Task: determine the biaxial strain in the (0001) plane for which the mean nearest-neighbour distance of ZnCdSe2 (P3m1) equals 2.4968 Å to within 0.0006 Å, using PBEsol calculations in VASP 6.6.1. The available settings are -0.5, 0, +0.5 and +1 %. Runs cannot be performed anywhere else.

We start at +1 % and obtain 2.5008 Å.

At present the value is too high. It is known that stretching a crystal usually moves its atoms apart, so the search moves to 0 %. This gives 2.4933 Å.

A straight line through the last two runs reaches the target at about +0.47 %. The nearest available setting is +0.5 %, which gives 2.4970 Å.

The result agrees with the target of 2.4968 Å within the tolerance, so no further runs are needed.